Search for a maximum zone-centre phonon frequency without LO shift target among crystals of two elements

Among 9 crystals of two elements, a crystal is sought whose maximum zone-centre phonon frequency without LO shift is 1150.82 cm⁻¹ ± 20.00 cm⁻¹. Candidates are calculated one by one with LDA in VASP 6.6.1.

Known mean atomic mass of the candidates:

```
candidate           mean atomic mass (u)
SiO2 (P3_221)                      20.03
TiO2 (P4_2/mnm)                    26.62
HfO2 (Pca2_1)                      70.16
FeNi3 (Cu3Au type)                 57.98
SiC (zinc blende)                  20.05
SiGe (P6_3mc)                      50.36
MgSb2 (I4/mcm)                     89.27
BaSe (rock salt)                  108.15
Ta2O5 (Cmmm)                       63.13
```

The choice is guided by earlier results for crystals of two elements, in which a higher mean atomic mass was mostly accompanied by a lower maximum zone-centre phonon frequency without LO shift.

Calculation begins with MgSb2, which gives 270.32 cm⁻¹.

The result falls short of the target. The next candidate has a lower mean atomic mass: SiO2 (20.03 u), giving 1144.50 cm⁻¹.

The tolerance is met, and this crystal is the one looked for. The search took two runs.